## Si3Ge (P3m1): finding the biaxial strain in the (0001) plane that gives a chosen in-plane stress

This section determines the biaxial strain in the (0001) plane at which Si3Ge (P3m1) attains an in-plane stress of 1.73 GPa, with a tolerance of 0.30 GPa. All runs use CHGNet 0.3.0 in the chgnet package. Calculations can be run only at the settings -2.4, -1.2, +1.2 and +2.4 %.

We begin at −1.2 %. The result is −1.62 GPa. The value so far is too low. It is known that more stretching needs more tensile stress. The next setting is therefore +2.4 %, on the side this points to. It gives 1.86 GPa. With this result the target is met within the tolerance. In total the search took two runs.